**The minimum direct gap across crystals of three elements: locating a target value**

Which of 11 crystals of three elements has a minimum direct gap of 1.11 eV (tolerance 0.06 eV)? Candidates are evaluated sequentially with PBE+D3 in SIESTA. All structures had been relaxed with PBE+D3(BJ) prior to these calculations.

The candidates and their known mean atomic mass:

\begin{tabular}{lrr}
\hline
candidate & structure & mean atomic mass (u) \\
\hline
AlAgCl4 & C2/m & 46 \\
Ge2AsP & Cm & 63 \\
MgSn3O4 & Cm & 56 \\
PbGeO3 & Cmcm & 66 \\
Ga2TeSe & P-3m1 & 87 \\
AlInS3 & Cm & 48 \\
MgSn2O3 & C2/m & 52 \\
Bi2Te2Se & R3m & 150 \\
MgSbSe3 & R-3 & 77 \\
Hg3SeS2 & C2 & 124 \\
BiSCl & Pnma & 92 \\
\hline
\end{tabular}

The selection is guided by earlier results for crystals of three elements: in these, the minimum direct gap mostly falls as the mean atomic mass rises.

The first calculation, for AlInS3, yields 1.94 eV. The next candidate, MgSbSe3, has a higher mean atomic mass of 77 u, chosen because the last result was too high. Its result is 1.11 eV. The crystal therefore matches the target of 1.11 eV within tolerance, after two runs.